Target: a volume per atom of 18.83 Å³ for BAs (zinc blende), within 0.50 Å³. To get there, the share of B replaced by Ga is changed and each run is calculated in VASP with PBE. We can set up runs at 0, 25, 50, 75 and 100 % and at no other setting.

First run at 25 %: 16.20 Å³. With the value below target, the next run goes to 75 % to see the trend. It gives 20.99 Å³.

Straight-line estimate: 52 %. The run at 50 %, nearest to it, yields 18.48 Å³. That is within the tolerance of the target, so the search stops here.

In the order they were carried out, the runs were as follows.

```
share replaced (%)  volume per atom (Å³)
25                                 16.20
75                                 20.99
50                                 18.48
```